### Finding the biaxial strain in the (100) plane at which W4Te3Se5 (Cm) reaches a given volume per atom

We seek the biaxial strain in the (100) plane at which W4Te3Se5 (Cm) has a volume per atom of 20.883 Å³, to within 0.030 Å³. The volume per atom is calculated with PET-OMAD-S+D3(BJ) using UPET. Consider only -0.8, 0, +0.8 and +1.6 %, since runs at any other setting are not possible here.

At 0 %, the calculation yields 20.398 Å³. With the value too low, the next setting is chosen on the side indicated by the fact that stretching a crystal usually gives it more volume. This is +1.6 %, and the result is 20.864 Å³. The value is accepted. In total, two runs were made.